## Tuning the mean nearest-neighbour distance of SrTiO3 (cubic perovskite) by biaxial strain in the (001) plane

At which biaxial strain in the (001) plane does the mean nearest-neighbour distance of SrTiO3 (cubic perovskite) come to 2.1105 Å, within 0.0020 Å? I used PBE calculations in VASP 6.6.1 to find out. Calculations are possible at -1.6, -0.8, 0, +0.8 and +1.6 % only, and at no other setting.

I started at 0 %, which gives 2.1339 Å. The current value is too high. From physics, stretching a crystal usually moves its atoms apart. The next setting is therefore −1.6 %, and there the value is 2.1102 Å. I accepted this value, since it lies within the tolerance, and made no further runs. From an interpolation between the runs, I estimate that exactly 2.1105 Å is reached near −1.580 %.